# A target ionisation energy among films with (110) faces that contain tin

An ionisation energy of 3.940 eV, within 0.100 eV, is sought among 13 films with (110) faces that contain tin. Candidates are calculated one after another with r2SCAN in VASP. Earlier calculations provide the mean nearest-neighbour distance of all candidates. They are collected in the table below.

```
candidate      crystal structure    film  mean nearest-neighbour distance (Å)
ZrSnS4(110)                 Imma   7.7 Å                               2.4433
YAuSn(110)          half-Heusler   4.7 Å                               2.7932
MgSnAs2(110)               I-42d   6.5 Å                               2.5765
Sn4PbSe5(110)             I4/mmm   6.0 Å                               2.7292
ZnSnAs2(110)               I-42d   4.1 Å                               2.4665
Cs2SnCl6(110)              Fm-3m   7.3 Å                               2.6971
CdSnAs2(110)               I-42d   4.3 Å                               2.5594
SnS2(110)                  I-42d   6.1 Å                               2.4382
SnO2(110)                 rutile  13.5 Å                               2.0274
TiSnS4(110)                 Imma  10.0 Å                               2.3830
HfNiSn(110)         half-Heusler   4.3 Å                               2.4637
Mg2Sn(110)          antifluorite  11.9 Å                               2.8926
HfSnS4(110)                 Imma   7.7 Å                               2.4372
```

In films with (110) faces that contain tin, the mean nearest-neighbour distance and the ionisation energy mostly move in opposite directions, as earlier results show. Those with a larger mean nearest-neighbour distance thus tend to have a lower ionisation energy. This guided the search. The first candidate is SnO2(110). Its ionisation energy is 7.822 eV. This exceeds the target. Cs2SnCl6(110) is chosen next, since its mean nearest-neighbour distance of 2.6971 Å is larger. The result is 7.499 eV. This lies above the target. A larger mean nearest-neighbour distance is needed. Mg2Sn(110) has 2.8926 Å and gives 3.923 eV. This crystal is therefore the one sought.